Search among crystals of space group F-43m for a target effective electron mass

PBEsol calculations in SIESTA are run one candidate at a time to find which of 13 crystals of space group F-43m has an effective electron mass of 0.49 mₑ, within 0.03 mₑ.

The table below lists the minimum direct gap of each candidate, taken from earlier calculations.

| candidate | minimum direct gap (eV) |
|---|---|
| CsCaHfNbO6 | 2.3 |
| ZnIn4CdO8 | 1.1 |
| MgIn4CdO8 | 1.4 |
| HgSO4 | 2.1 |
| KCaHfNbO6 | 2.4 |
| MgGa4CdO8 | 2.2 |
| KNaGeF6 | 5.6 |
| CsRbInAgCl6 | 0.8 |
| TlAgGeF6 | 2.8 |
| MgAl4PbO8 | 2.8 |
| CsRbTeI6 | 1.4 |
| MgZnAl4O8 | 4.5 |
| ZnGa4CdO8 | 2.0 |

In earlier results for crystals of space group F-43m, crystals with a larger minimum direct gap mostly show a larger effective electron mass, and the candidates are chosen accordingly.

The search begins with CsRbTeI6, which gives 0.23 mₑ. Too low. Next comes MgGa4CdO8, whose minimum direct gap is larger at 2.2 eV, and it gives 0.23 mₑ. Since the result is too low, TlAgGeF6 is chosen for its larger minimum direct gap (2.8 eV). It gives 0.83 mₑ. A straight line through the last two results puts the target at a minimum direct gap of about 2.5 eV. Of those left, KCaHfNbO6 comes nearest (2.4 eV), and it gives 0.46 mₑ. With the target of 0.49 mₑ met within the tolerance, this crystal is the one that was looked for.